Crystals of space group P-6m2: screening by elastic constant C13

The elastic constant C13 of 10 crystals of space group P-6m2 is calculated one by one with PET-OMat-S in UPET until one comes to 106 GPa within 4 GPa.

Earlier calculations provide the volume per atom for all candidates, as shown here.

\begin{tabular}{lr}
\hline
candidate & volume per atom (Å³) \\
\hline
V3Pt2Re3 & 14.586 \\
In2Ni3Cu & 14.316 \\
Al7Co & 15.430 \\
Rb6AsP & 43.718 \\
Co3Ni2Cu3 & 12.168 \\
Nb5C2N3 & 11.379 \\
InNi3CuAg & 13.858 \\
Co3NiCu3Ag & 12.097 \\
Ti4ZnGeC2 & 13.666 \\
InNi2Cu & 15.511 \\
\hline
\end{tabular}

The candidates are crystals of space group P-6m2. Earlier results for crystals of space group P-6m2 indicate that a larger volume per atom mostly comes with a lower elastic constant C13, and this guides which candidate is tried.

The first candidate is Co3Ni2Cu3, with an elastic constant C13 of 78 GPa. This is too low, so a crystal with a smaller volume per atom is next: Nb5C2N3, with 11.379 Å³. It gives 144 GPa. Too high: the search moves to a larger volume per atom, choosing Co3NiCu3Ag (12.097 Å³). The result is 94 GPa. The search did not find the wanted crystal. Its volume per atom should fall between 11.379 Å³ and 12.097 Å³, going by the rule followed and the results from three runs. No candidate left untried lies in that interval. The closest result was for Co3NiCu3Ag, with 94 GPa.